For Al3GaO6 (R3), we look for the share of Al replaced by In that brings the band gap to 3.2 eV, within 0.2 eV. The runs are done with PBEsol in VASP. Runs can only be done at 0, 33.3, 66.7 and 100 %. Nothing in between is available.

We start at 100 % and obtain 1.3 eV. Run 1 was at an end of the available range. The value was too low. The search continues on the one remaining side. Setting 33.3 % gives 3.1 eV. That is close enough to the target of 3.2 eV, so the search stops here after two runs.